This record follows a search for the strain along [111] under uniaxial stress that brings the volume per atom of AlNi (CsCl type) to 11.729 Å³, within 0.010 Å³. All runs used PBEsol in VASP 6.6.1. Calculations are available only at the following settings: -2, -1, 0, +1 and +2 %.

Starting at +2 %, we obtain 11.868 Å³. The value so far is too high. Since stretching a crystal usually gives it more volume, the next run moves to +1 %, which gives 11.799 Å³. A straight line through the two latest points meets the target at roughly 0.0 %, so the next run is at the nearest available setting, 0 %. It yields 11.729 Å³. The result lies within the tolerance, and no further runs are needed.